## Choice of biaxial strain in the (001) plane to reach a specified volume per atom for TiS3 (P2_1/m)

The question addressed here is which biaxial strain in the (001) plane gives TiS3 (P2_1/m) a volume per atom of 18.55 Å³, to within 0.02 Å³. Runs are carried out with r2SCAN+rVV10 in VASP. It should be borne in mind that the workflow permits runs at -1.5, -1, -0.5 and 0 % alone.

Run one is made at −0.5 % and gives 18.41 Å³.

It is known that stretching a crystal usually gives it more volume. With the present value too low, the search therefore moves to 0 %, which returns 18.56 Å³.

This falls within tolerance, so the search is complete after two runs.

By interpolation between the calculated points, the value would equal 18.55 Å³ at roughly −0.033 %.